### Finding a target band gap among crystals of four elements

I look among 9 crystals of four elements for one with a band gap of 2.25 eV, within 0.09 eV. Each candidate is calculated separately with RPBE+D3 in VASP. For the structures themselves I relied on a prior relaxation with PBE.

The mean atomic mass of each candidate is already known and listed below.

| candidate | mean atomic mass (u) |
|---|---|
| Na2BiSbO4 (P1) | 55.09 |
| Li4Mg2GaAu (R3m) | 42.88 |
| In3SbAsP (Cmc2_1) | 95.35 |
| Mg2GeSnO6 (R3) | 33.59 |
| AlInAsP (R3m) | 61.92 |
| K4BeAsP (R3m) | 38.76 |
| AlIn2As2P (Cm) | 72.91 |
| BaSrAg4As4 (I4_1/amd) | 95.61 |
| In8TeSeS6 (Cm) | 82.34 |

I choose the candidates using a trend from earlier results: among crystals of four elements, the band gap is mostly smaller where the mean atomic mass is higher. My first calculation is for Li4Mg2GaAu, which gives 0.00 eV. The result is below the target. I therefore choose Mg2GeSnO6, with a lower mean atomic mass of 33.59 u, and get 3.08 eV. The last two results, joined by a straight line, point to a mean atomic mass of about 36.09 u. I pick K4BeAsP, the nearest remaining candidate with 38.76 u, which gives 1.20 eV. After three runs, I have not found the crystal I am looking for. The results so far and the rule that guided the search put its mean atomic mass between 33.59 u and 38.76 u, but none of the candidates I have not yet tried falls in that range. The closest result was for Mg2GeSnO6, at 3.08 eV.